The search covers 11 crystals of four elements. Target: a density of 5.4 g/cm³, tolerance 0.1 g/cm³. Each candidate is calculated separately with LDA in SIESTA. The table below gives the mean atomic mass of every candidate, which is known beforehand.

| candidate | mean atomic mass (u) |
|---|---|
| SrCaRu4P4 (Cmmm) | 65.59 |
| MgZr4ZnO10 (Amm2) | 38.41 |
| CoNiRuSi6 (Imm2) | 43.02 |
| Al2Ga5InTe8 (P3m1) | 96.14 |
| Rb2TeBr5Cl (I4mm) | 81.50 |
| LiYZn6P5 (I4mm) | 49.46 |
| SnPbSbH (Amm2) | 112.17 |
| ScSbTeSe2 (R3m) | 90.45 |
| BaCa3Zr4O12 (P-42m) | 40.72 |
| Ba2BiSbO6 (R-3) | 70.14 |
| AlGaPN (P3m1) | 35.42 |

The choice of candidate follows a trend seen in earlier results for crystals of four elements. There, a higher mean atomic mass mostly comes with a higher density.

Candidate 1: ScSbTeSe2. Result: 5.8 g/cm³. The result is above the target, so the next candidate has a lower mean atomic mass: Ba2BiSbO6, at 70.14 u. It gives 7.6 g/cm³. Against the rule of thumb, Ba2BiSbO6 moved the result away from the target. The mean atomic mass does not determine the outcome alone. The search goes on. Since the value exceeds the target, MgZr4ZnO10 is chosen next for its lower mean atomic mass of 38.41 u. Result: 4.8 g/cm³. Joining the last two results by a straight line gives a mean atomic mass of roughly 45.21 u for the target. The closest candidate left is CoNiRuSi6, with 43.02 u. It gives 5.4 g/cm³. This crystal is the one sought. The search is complete.